**Finding the share of O replaced by P that gives Y3TiO6 (P-62m) a target maximum atomic spin moment**

At what share of O replaced by P does the maximum atomic spin moment of Y3TiO6 (P-62m) come to 0.50 μB, within 0.03 μB? To find out, we ran r2SCAN calculations in VASP at several settings. The calculations can only be carried out at 0, 5.56, 8.33 and 16.67 %, so the answer has to come from among these settings.

At 8.33 %, the first calculation yields 0.33 μB.

This is too low, and a single run does not tell us which way to go, so a second run is made at 5.56 %. It gives 0.52 μB. This lies within the tolerance of the target, so the search ends here, after two runs.